Here the question is which of 12 crystals that contain aluminium has a density of 12.34 g/cm³, within 0.30 g/cm³. To answer it, I calculate the density with PBEsol in VASP, one crystal at a time.

The table below gives the mean atomic mass of each candidate, which is known in advance.

| candidate | mean atomic mass (u) |
|---|---|
| YSc4AlN6 (P2/m) | 31.6 |
| Sc2AlB3N6 (P31m) | 19.4 |
| LiAl2Hg2 (P4/nmm) | 92.4 |
| Al6Pt6W (Cm) | 116.6 |
| AlW3 (R-3m) | 144.6 |
| AlGa3BiAs3 (Amm2) | 83.7 |
| YAl3Ni (Pnma) | 45.7 |
| Ti2MnAl2FeNi2 (P-4m2) | 47.2 |
| AlGa2PN2 (P3m1) | 37.6 |
| Li4AlAgSn2 (C2/m) | 50.0 |
| AlIn3SbAs3 (R3m) | 89.7 |
| Y2ScAl2In3N8 (Pm) | 45.8 |

For crystals that contain aluminium, earlier results suggest that the density is mostly higher where the mean atomic mass is higher. I let this guide the search.

The first candidate is YSc4AlN6. Its density comes out as 4.64 g/cm³. Too low, so the next candidate should have a higher mean atomic mass. I pick LiAl2Hg2, with 92.4 u, which gives 7.29 g/cm³. To bring the value up, I go to a crystal with a higher mean atomic mass: AlW3 (144.6 u). It gives 15.48 g/cm³. If I draw a straight line through the last two results, the target falls at a mean atomic mass of about 124.6 u. The closest remaining candidate is Al6Pt6W, at 116.6 u, and it yields 12.19 g/cm³. That matches the target of 12.34 g/cm³, and I stop after four runs.